The share of S replaced by Se that gives CuS2 (Pnnm) a chosen lattice parameter a

At which share of S replaced by Se does the lattice parameter a of CuS2 (Pnnm) reach 4.9689 Å? A deviation of 0.0200 Å is allowed. The runs use PBE in CP2K 2026.2. The settings at which a calculation may be performed are restricted to 0, 25, 50, 75 and 100 %.

The search begins at 100 %. There the value is 5.0615 Å.

The first run used a setting at one end of the range. Its result was too high. Only settings on one side remain. The next run uses 75 %. It gives 4.9816 Å. The target is 4.9689 Å, and this is within the tolerance. We stop here.